# TaNb3P4 (Cm): finding the share of Nb replaced by V for a given formation energy

We seek the share of Nb replaced by V at which TaNb3P4 (Cm) has a formation energy of -1.02 eV/atom (tolerance 0.01 eV/atom). The formation energy is calculated with PBEsol, using SIESTA 5.4.2. We may carry out runs at 0, 33.3, 66.7 and 100 % and at no intermediate or additional settings.

The first run, at 66.7 %, gives -0.96 eV/atom.

Too high, but the direction cannot be judged from one point. A second run at 33.3 % gives -1.02 eV/atom.

That is close enough to the target, so we stop here.